To find which of 11 crystals of space group I-42d reached a band gap of 7.57 eV, within 0.20 eV, candidates were calculated singly with LDA in the unnamed code. For each candidate, the mean atomic mass was known beforehand:

```
candidate,mean atomic mass (u)
ZnGeP2,50
ZnCl2,45
SiO2,20
SnO2,50
GeS2,46
GeSe2,77
SiN2,19
CO2,15
ZnSiAs2,61
PbO2,80
ZnSnP2,62
```

Previous calculations on crystals of space group I-42d had shown a tendency for the band gap to be smaller when the mean atomic mass was higher. That tendency guided which candidate came next. The search began with ZnSnP2, which gave 0.81 eV. With the result too low, the next pick was CO2, whose mean atomic mass was lower at 15 u. It gave 7.60 eV. That was close enough to 7.57 eV, so this crystal was the one the search had been looking for. It took two runs.